Among 12 yttrium-doped crystals that contain oxygen, we look for one with a change in volume per atom of 1.7 %, to within 0.1 %. Candidates are calculated one after another with PET-OMat-S in UPET.

Before the search, the distance to the site's neighbours of each candidate is known from previous calculations, as listed below.

| candidate | crystal structure | defect | mean distance to neighbours (Å) |
|---|---|---|---|
| ZrHf3O8 | Amm2 | Y-doped, cell of 24 atoms | 2.26 |
| HfSiO4 | I4_1/amd | Y-doped, cell of 36 atoms | 2.30 |
| ZrNbO4 | P-4m2 | Y-doped, cell of 24 atoms | 2.25 |
| Zr4HfO10 | I4/m | Y-doped, cell of 60 atoms | 2.31 |
| Li6Hf2O7 | C2/c | Y-doped, cell of 30 atoms | 2.25 |
| Al2SiO5 | Pnma | Y-doped, cell of 32 atoms | 2.20 |
| BaSrZrTiO6 | I-4 | Y-doped, cell of 40 atoms | 2.22 |
| CaSO4 | Cmcm | Y-doped, cell of 48 atoms | 2.41 |
| Ba2ZnTeO6 | Fm-3m | Y-doped, cell of 30 atoms | 2.79 |
| SrGe2PbO6 | P4/mmm | Y-doped, cell of 40 atoms | 2.64 |
| TiO2 | I4_1/amd | Y-doped, cell of 54 atoms | 2.18 |
| La2AlGaO6 | I4/m | Y-doped, cell of 40 atoms | 2.70 |

Earlier results for yttrium-doped crystals that contain oxygen show that those with a larger distance to the site's neighbours mostly have a smaller change in volume per atom. This guides the choice of the next candidate.

1. We start with Y-doped TiO2 and obtain 2.4 %.
2. This is too high, so the next candidate has a larger distance to the site's neighbours: Y-doped ZrNbO4, at 2.25 Å. It gives 1.6 %.

This crystal is the one sought, and the search ends.